The aim here is to find the biaxial strain in the (0001) plane at which the mean nearest-neighbour distance of GaSe (P6_3/mmc) reaches 2.4733 Å within 0.0010 Å, using PBE+D3(BJ) calculations in CP2K. Runs are available at 0, +0.8, +1.6 and +2.4 % and at no other settings, which means the setting in question can only be one of these.

The initial run is made at +0.8 % and gives 2.4690 Å.
It is known that stretching a crystal usually moves its atoms apart. With the current value too low, this pointed the search toward +1.6 %, and the run there gave 2.4762 Å.
The settings +0.8 % and +1.6 % sit next to each other and their results enclose 2.4733 Å, but both fall outside the tolerance. Of the two, +1.6 % comes closest, at 2.4762 Å. A straight line drawn between the results meets the target at roughly +1.28 %.